The aim is to find, among 9 crystals of four elements, one with an effective electron mass of 0.26 mₑ, within 0.03 mₑ. Candidates are calculated one by one with LDA in FLEUR MaX-R8.1. All calculations use structures previously relaxed with r2SCAN+D3(BJ).

Earlier calculations give the band gap of each candidate:

<table>
<tr><th>candidate</th><th>band gap (eV)</th></tr>
<tr><td>Sb2TeSeS (R3m)</td><td>0.651</td></tr>
<tr><td>WMoSe2S2 (P-6m2)</td><td>0.505</td></tr>
<tr><td>Na2CaH2Cl2 (P4/mmm)</td><td>2.303</td></tr>
<tr><td>Rb2CaH2Cl2 (P4/mmm)</td><td>3.363</td></tr>
<tr><td>GaInSeS (P6_3mc)</td><td>0.665</td></tr>
<tr><td>BiSbTeSe2 (R3m)</td><td>0.457</td></tr>
<tr><td>La2SeCl2F2 (R-3m)</td><td>2.477</td></tr>
<tr><td>Cs2CaH2Cl2 (P4/mmm)</td><td>3.449</td></tr>
<tr><td>BaSrTl4O4 (P2/m)</td><td>1.312</td></tr>
</table>

In earlier results for crystals of four elements, those with a larger band gap mostly have a larger effective electron mass. The choice of candidate follows this trend.

1. First calculated is BiSbTeSe2: 0.12 mₑ.
2. Below the target. Next is GaInSeS, whose band gap is larger at 0.665 eV, giving 0.11 mₑ.
3. The value of GaInSeS went the wrong way, so the band gap does not settle the result on its own. The search continues. Since the result lies below the target, Na2CaH2Cl2 comes next, with a larger band gap of 2.303 eV. Its value is 0.59 mₑ.
4. A linear estimate gives a band gap of about 1.177 eV for the target. Among those left, BaSrTl4O4 with 1.312 eV is closest, and its value is 0.26 mₑ.

The search ends here. This crystal meets the target of 0.26 mₑ.